Screening sheets that contain tin for a chosen value of the ionisation energy

The task is to find, among 10 sheets that contain tin, a crystal whose ionisation energy is 5.461 eV to within 0.060 eV. Candidates are computed one by one with LDA in GPAW 26.7.0. The geometries used here come from an earlier relaxation with rev-vdW-DF2. For reference, the table below lists the band gap of every candidate, taken from earlier calculations.

| candidate | form | band gap (eV) |
|---|---|---|
| SnTe | single layer | 0.5 |
| Sn2TeSe | single layer | 0.4 |
| PtSn3Se8 | single layer | 0.8 |
| MnSnP2S6 | single layer | 0.9 |
| SnO | 2 layers | 2.0 |
| BaSn2PbF8 | single layer | 4.4 |
| CdSnP2S6 | single layer | 1.9 |
| PtSnP2Se6 | 2 layers | 0.8 |
| SnAsSe3 | 2 layers | 0.4 |
| GeSnTe2 | single layer | 0.8 |

Earlier results for sheets that contain tin show that those with a larger band gap mostly have a higher ionisation energy. This guides the choice of the next candidate. For the first candidate, GeSnTe2, the calculation gives 4.679 eV. That is too low, so next we take a crystal with a larger band gap: SnO, whose band gap is 2.0 eV. It gives 5.441 eV. That matches 5.461 eV within the tolerance, so this crystal is the one sought, found after two runs.